A target effective electron mass among crystals of four elements

Which crystal, of 12 crystals of four elements, reaches an effective electron mass of 1.043 mₑ, within 0.040 mₑ? Candidates are calculated singly with PBE in Quantum ESPRESSO. Below is the band gap for each candidate, as found in earlier calculations.

```
candidate,structure,band gap (eV)
ScTa2AlO8,Imm2,2.83
Y2Sc2Al3N7,R-3m,0.38
GaBSbP,R3m,0.72
ZrHf2SiO8,Amm2,3.61
BaSrTi2O6,P4mm,1.84
CsRb2Sn3I9,P-3m1,0.44
Sr2ZrHfO6,Fm-3m,3.56
Sc3BePS4,P-43m,1.32
MgHfIn6O12,C2,1.11
Ca3Ti2SnO9,Amm2,2.53
CsRbPtCl6,F-43m,1.94
Cs2TaNbO6,P4/mmm,1.40
```

For crystals of four elements, earlier results link a larger band gap to a larger effective electron mass in most cases, which helps pick the next candidate.

ScTa2AlO8 comes first. Its effective electron mass is 0.914 mₑ. The last result is too low. A larger band gap points to Sr2ZrHfO6 (3.56 eV), which gives 0.510 mₑ. Contrary to the guide, Sr2ZrHfO6 moves the result away from the target. Other factors besides the band gap matter here. The search continues. Since the value is too low, ZrHf2SiO8 is tried next for its larger band gap of 3.61 eV. It gives 1.068 mₑ. The result lies within the tolerance, so this is the crystal being sought.